Screening crystals that contain indium for a crystal with a given bulk modulus

We screen 12 crystals that contain indium for a bulk modulus of 61.1 GPa, allowing 7.0 GPa, with sequential r2SCAN+D3(BJ) calculations in the unnamed code.

The following table collects the mean nearest-neighbour distance of each candidate as obtained in earlier calculations.

| candidate | mean nearest-neighbour distance (Å) |
|---|---|
| Sc3GaIn2N6 (R3) | 2.0402 |
| In2AsP (R3m) | 2.5744 |
| YSc2InN4 (I4/mmm) | 2.3019 |
| Al3Ga2InN6 (P31m) | 1.9159 |
| Al3Ga2InP6 (P31m) | 2.3691 |
| Sc3In2N5 (I4/mmm) | 2.2360 |
| InAgS2 (I-42d) | 2.4888 |
| In2TeSe (R3m) | 2.7408 |
| ScInN2 (R-3m) | 2.2645 |
| ZnGaIn3CdO8 (R3m) | 2.0554 |
| InGeTe3 (P-31m) | 2.6276 |
| AlInAsP (P3m1) | 2.4671 |

The choice of candidates follows a trend seen in earlier results for crystals that contain indium. In these, a larger mean nearest-neighbour distance usually comes with a lower bulk modulus.

Al3Ga2InP6 comes first, with a calculated bulk modulus of 88.2 GPa.

The result lies above the target, which points to AlInAsP with its larger mean nearest-neighbour distance of 2.4671 Å. It yields 73.6 GPa.

From a straight line through the two most recent results, the target corresponds to a mean nearest-neighbour distance of about 2.5510 Å. The closest remaining crystal is In2AsP (2.5744 Å), with a result of 65.1 GPa.

With this result inside the tolerance, the search identifies this crystal and concludes after three runs.